Search over share of Sr replaced by Ba for a given volume per atom of Sr (bcc)

The question addressed here is at which share of Sr replaced by Ba the volume per atom of Sr (bcc) comes to 55.03 Å³, allowing a deviation of 0.40 Å³. Calculations with PBEsol, run in VASP, are used to answer it. Because runs are possible only at 0, 25, 50, 75 and 100 %, any setting outside this list lies beyond what the data set can address.

The search begins at 25 %, where the result is 52.99 Å³. The value is below the target. Since one run alone does not tell in which direction to go, a second one follows at 75 %, giving 56.32 Å³. A linear estimate from the last two runs places the target near 56 %, so the next run is made at the nearest available setting, 50 %. It yields 54.99 Å³. With this the search was complete, since the result is within the tolerance.